We set out to find which strain along [100] under uniaxial stress gives Ag12Sn3Sb (Pmm2) a volume per atom of 19.409 Å³, within 0.010 Å³, by calculating with MACE-MPA-0 in MACE. The calculations can only be run at a fixed set of settings, however: -4.5, -3, -1.5 and 0 %.

At 0 %, the starting point, the result is 19.620 Å³.

So far the value is too high. Since stretching a crystal usually gives it more volume, the next setting to try is -1.5 %, which gives 19.538 Å³.

On a straight line through the last two points, the target falls at about -3.9 %. The closest setting we can use is -4.5 %, and it yields 19.415 Å³.

That is within the tolerance, so the search stops here.